# Screening of films that contain aluminium for a target surface energy

The question addressed is which of 14 films that contain aluminium has a surface energy of 1.092 J/m², within 0.030 J/m². The surface energy is calculated one candidate at a time with EAM in LAMMPS.

Earlier calculations provide the mean nearest-neighbour distance of every candidate, as shown below.

```
candidate     crystal structure    film  mean nearest-neighbour distance (Å)
ZrAl3(100)               I4/mmm   5.9 Å                               2.8885
TiAl2(001)             I4_1/amd  12.2 Å                               2.8160
AlAg3(100)               I4/mmm   6.0 Å                               2.8251
TiAl2Cu(100)               Imm2   5.5 Å                               2.6752
Al3Ni2(0001)              P-3m1  19.6 Å                               2.4292
TiTaAl8(110)               P2/m   5.1 Å                               2.7018
AlNi(10-10)                R-3m   6.3 Å                               2.4347
Al3Ni(11-20)               R-3m   4.2 Å                               2.5687
AlMo3(010)                 Immm   6.6 Å                               2.7209
TaAl2Ni(100)              I-4m2   3.8 Å                               2.6282
Al5Ag(100)                 C2/m   7.1 Å                               2.8140
Al3Co(11-20)               R-3m   4.2 Å                               2.5286
Al4Ni3(001)                C2/m   9.1 Å                               2.3914
Al2NiAg(010)               C2/m   4.3 Å                               2.6431
```

Among films that contain aluminium, a larger mean nearest-neighbour distance has mostly been found together with a lower surface energy in earlier results. The choice of the next candidate is guided by this.

A first calculation was made for ZrAl3(100), giving 1.034 J/m².

Since the result was too low, TiAl2(001) was chosen next for its smaller mean nearest-neighbour distance of 2.8160 Å. A value of 1.089 J/m² was obtained.

This crystal is therefore taken to be the one sought, and the search is concluded after two runs.